Find the biaxial strain in the (001) plane for which the mean nearest-neighbour distance of Sr2NbRuO6 (I4/m) is 2.1157 Å, to within 0.0010 Å. The mean nearest-neighbour distance comes from PBEsol calculations in VASP 6.6.1. The available settings are -1.5, -0.75, 0, +0.75 and +1.5 %. There are no runs at any other setting.

We start at 0 %. That gives 2.1107 Å.
The value so far is too low. Since stretching a crystal usually moves its atoms apart, the next setting to try is +1.5 %, on the side that this points to. It gives 2.1218 Å.
A straight line through the last two runs reaches the target at about +0.68 %. The nearest available setting is +0.75 %, which gives 2.1159 Å.
That meets the target of 2.1157 Å within the tolerance, which ends the search.

The table below repeats each run from the text above, in chronological order.

<table>
<tr><th>strain (%)</th><th>mean nearest-neighbour distance (Å)</th></tr>
<tr><td>0</td><td>2.1107</td></tr>
<tr><td>1.5</td><td>2.1218</td></tr>
<tr><td>0.75</td><td>2.1159</td></tr>
</table>